## Zn2SiO4 (I-42d): biaxial strain in the (001) plane needed for a given in-plane stress

Target: an in-plane stress of -1.6 GPa (within 0.2 GPa) for Zn2SiO4 (I-42d). The biaxial strain in the (001) plane is varied and each setting is calculated with PBE in VASP. The entries for this crystal cover -1.5, -0.75, +0.75 and +1.5 % and no other settings.

At +1.5 %, the starting point, the result is 2.2 GPa.

The last result is too high. As more stretching needs more tensile stress, the next candidate is -0.75 %, whose run gives -1.0 GPa.

A linear estimate through the last two points gives about -1.17 %, so the next run is at -1.5 %. It yields -2.0 GPa.

No available setting meets the target. The neighbouring settings -1.5 % and -0.75 % bracket -1.6 GPa, yet both results fall outside the tolerance. Setting -1.5 % comes closest with -2.0 GPa, and linear interpolation places the target near -1.20 %.